Calculations with MACE-MPA-0+D3(BJ), run in MACE, are used to find the share of Si replaced by Ge that brings the transverse speed of sound of SiC (zinc blende) to 5.8 km/s, allowing 0.2 km/s either way. Only certain settings are open to the calculations here, namely 0, 25, 50, 75 and 100 %.

At 75 %, the starting point, the result is 4.7 km/s. This is below the target, but one run alone cannot say in which direction to move. A second run at 50 % gives 5.3 km/s. A linear estimate from the last two runs points to roughly 29 %, so the next run is at 25 %, the nearest available, giving 6.1 km/s. No available setting hits the target. The neighbouring settings 25 % and 50 % bracket 5.8 km/s, yet both miss it by more than the tolerance allows. The nearest result comes from 25 %, with 6.1 km/s. Interpolating linearly between them puts the target at roughly 34 %.

Below, the runs are listed one by one, in the same order as they were performed.

| share replaced (%) | transverse speed of sound (km/s) |
|---|---|
| 75 | 4.7 |
| 50 | 5.3 |
| 25 | 6.1 |